For ScInCu2O4 (P2/m) I look for the biaxial strain in the (001) plane at which the density comes to 5.285 g/cm³, within 0.007 g/cm³, using SevenNet-0 calculations in SevenNet. Keep in mind that the only settings I am able to compute are -1, -0.5, 0, +0.5 and +1 %.

Starting at 0 %, I find 5.322 g/cm³.

The current result is too high. I use the fact that stretching a crystal usually lowers its density, so +0.5 % is the natural next step. It gives 5.285 g/cm³. This is near enough to 5.285 g/cm³, and the search is finished.